The aim is to find the biaxial strain in the (0001) plane for which Mg2ZnCd4S7 (R-3m) has an in-plane stress of -1.5 GPa, with a tolerance of 0.3 GPa. Each run is a calculation with PBE in the unnamed code. Calculations are available only at the following settings: -2, -1, +1 and +2 %.

The search begins with a run at +2 %. The result is 2.6 GPa.

We know that more stretching needs more tensile stress. With the value too high, the next run uses -1 % and gives -1.4 GPa. This meets the target within the tolerance. In total the search took two runs.